This part of the data set looks for a crystal among 15 crystals of three elements whose Debye temperature is 136 K, to within 20 K. Candidates are calculated one after the other with PBEsol in VASP. Earlier calculations give the mean nearest-neighbour distance of each candidate, and these values are listed in the following table.

\begin{tabular}{lr}
\hline
candidate & mean nearest-neighbour distance (Å) \\
\hline
LuBO3 (R-3c) & 1.55 \\
InCu4Au (F-43m) & 2.59 \\
ZrRu2Si2 (I4/mmm) & 2.48 \\
Si3GeC4 (P-43m) & 1.90 \\
AuIrSe2 (R-3m) & 2.43 \\
InAgSe2 (I-42d) & 2.61 \\
Cd5Se4S (R3m) & 2.60 \\
ZrIrSi3 (I4mm) & 2.43 \\
Mg5Te4Se (I-4) & 2.69 \\
RbScSe2 (R-3m) & 2.88 \\
CdAl2O4 (spinel) & 1.97 \\
Cs4I3Cl (Im-3m) & 3.84 \\
WMo3N4 (P-6m2) & 2.14 \\
Mg2AsP7 (P1) & 2.28 \\
ZnNi3C (Pm-3m) & 2.02 \\
\hline
\end{tabular}

Among crystals of three elements, earlier results indicate that a larger mean nearest-neighbour distance mostly goes with a lower Debye temperature, so the search was steered by the mean nearest-neighbour distance of each candidate. For InAgSe2, the first crystal tried, the result is 175 K. That result is too high, so the next candidate is a crystal with a larger mean nearest-neighbour distance: Mg5Te4Se, whose mean nearest-neighbour distance is 2.69 Å. It gives 192 K. Contrary to the rule of thumb, Mg5Te4Se took the value further from the target. The mean nearest-neighbour distance evidently does not decide the outcome by itself, and the search goes on. Since the value lies above the target, the search moves to a larger mean nearest-neighbour distance and takes RbScSe2 (2.88 Å), which yields 269 K. With RbScSe2, the result moved the wrong way despite the rule of thumb, so other factors besides the mean nearest-neighbour distance play a part. The search is continued. To bring the value down, the search turns to Cs4I3Cl, which has a larger mean nearest-neighbour distance of 3.84 Å. Its result is 127 K. This crystal is the one that was looked for, and the search stopped here.